The question is which biaxial strain in the (100) plane gives Si5SnC6 (C2) a volume per atom of 11.51 Å³, with a tolerance of 0.02 Å³. SevenNet-0 calculations in SevenNet settle it. The available settings are 0, +0.8, +1.6 and +2.4 %. No other setting can be run.

The first run, at 0 %, gives 11.38 Å³.

It is known that stretching a crystal usually gives it more volume. Because the current value is too low, the next run used +1.6 % and obtained 11.64 Å³.

A straight line through the last two runs reaches the target at about +0.80 %. The nearest available setting, +0.8 %, gives 11.51 Å³.

That result is within the tolerance, and the search stops after three runs.